# Setting the density of Ca2AuBrO2 (R-3m) by adjusting the biaxial strain in the (0001) plane

To find the biaxial strain in the (0001) plane at which the density of Ca2AuBrO2 (R-3m) comes to 5.65 g/cm³ (within 0.02 g/cm³), I ran PBEsol calculations in VASP 6.6.1. Keep in mind that calculations could only be done for -4.5, -3, -1.5 and 0 %.

Starting at -4.5 %, the result is 5.88 g/cm³.

Given that stretching a crystal usually lowers its density and that the result is too high, -1.5 % is next. That run returned 5.65 g/cm³.

That is within tolerance of the target, so the search stops here.